**Finding the biaxial strain in the (001) plane that sets the in-plane stress of HfTiSi2Ge2 (F222)**

For HfTiSi2Ge2 (F222), the biaxial strain in the (001) plane is adjusted until the in-plane stress comes to −5.4 GPa, within 0.8 GPa. The in-plane stress is calculated with PBE in Quantum ESPRESSO. Runs are available only at -2.4, -1.2, +1.2 and +2.4 %.

Run one is at −1.2 % and gives −3.3 GPa. So far the result is too high. Because more stretching needs more tensile stress, the search moved to −2.4 %. That run gave −7.4 GPa. The search ends without a match. The target of −5.4 GPa falls between the results for −2.4 % and −1.2 %. These are adjacent settings. Neither is within the tolerance. −2.4 % comes closest, at −7.4 GPa. Interpolating linearly gives about −1.8 %.